**Biaxial strain in the (11-20) plane required for a chosen strain normal to the plane in Nb2AlC (P6_3/mmc)**

We looked for the biaxial strain in the (11-20) plane that brings the strain normal to the plane of Nb2AlC (P6_3/mmc) to 1.0 % (tolerance 0.2 %), calculating with PET-OMat-S in UPET. We can carry out calculations at -2, -1, +1 and +2 %, and at no other settings.

The run at +1 % comes out at -0.7 %. Because a crystal that is stretched in a plane usually gets thinner across it, a result that is too low calls for a move towards -2 %. That run gives 1.5 %. Drawing a straight line through the last two results suggests about -1.3 %. The nearest setting we can use is -1 %, giving 0.7 %. The target of 1.0 % is bracketed by -2 % and -1 %, which sit next to each other among the settings. Neither result is within the tolerance. -1 % is the nearer, at 0.7 %, and a straight line between the two reaches the target at about -1.4 %.

Every run mentioned above appears in the table that follows, listed in order of calculation.

| strain (%) | normal strain (%) |
|---|---|
| 1 | -0.7 |
| -2 | 1.5 |
| -1 | 0.7 |